**NaS (P6_3/mmc): control of the maximum zone-centre phonon frequency without LO shift by variation of the pressure**

The question addressed here is which pressure yields a maximum zone-centre phonon frequency without LO shift of 440.4 cm⁻¹ for NaS (P6_3/mmc), within 1.0 cm⁻¹. It is answered by PBE calculations in VASP. The settings accessible to the calculations are restricted to 0, 2, 4 and 6 GPa.

The search is started at 4 GPa, which yields 447.1 cm⁻¹. A second run is required because the first value lies above the target and a single point does not indicate the direction. At 2 GPa, 440.4 cm⁻¹ is obtained. This is within the tolerance of the target, 440.4 cm⁻¹, and the search was ended after two runs.